LDA calculations in SIESTA 5.4.2 are used to find the biaxial strain in the (001) plane at which the density of AlBN2 (P-4m2) equals 3.460 g/cm³ to within 0.009 g/cm³. Runs are available at 0, +1.5, +3 and +4.5 % and at no other settings.

Starting at +4.5 %, we get a result of 3.271 g/cm³. The value obtained so far is too low. Since stretching a crystal usually lowers its density, the next run uses +3 %, which gives 3.329 g/cm³. At 0 %, the available setting closest to the linear estimate of -0.4 % from the last two runs, the result is 3.458 g/cm³. This is within the tolerance, so the search is complete.